Which of 11 crystals that contain gallium has a shear modulus of 13.8 GPa, within a tolerance of 2.0 GPa? To answer this, the shear modulus is computed for each candidate in turn with SevenNet-l3i5 in SevenNet 0.13.0.

Earlier calculations provide the mean nearest-neighbour distance of each candidate, as listed in the following table.

```
candidate     structure  mean nearest-neighbour distance (Å)
Ga5InSb3AsP2         Cm                                2.496
ScGaCuO4            R3m                                1.989
Sc3GaO6             R-3                                2.049
Ga2InBiO6         P-3m1                                2.034
MgScGa3CdO8         R3m                                2.037
Ga4Bi3As           Amm2                                2.644
LiGaSe2            Ima2                                2.419
GaInN2             P3m1                                2.018
TiAlGa2O6            R3                                1.934
AlGa3Pb2O8           P1                                1.894
GaIn2As2P            Cm                                2.493
```

For crystals that contain gallium, the shear modulus has been found in most cases to decrease as the mean nearest-neighbour distance increases, which informs the selection of the next candidate. The initial candidate, Ga5InSb3AsP2, gives a value of 26.2 GPa. This result is too high, so a crystal with a larger mean nearest-neighbour distance is taken next: Ga4Bi3As, whose mean nearest-neighbour distance is 2.644 Å. It gives 13.2 GPa. Accordingly, this is the crystal sought, and no further candidates need to be examined.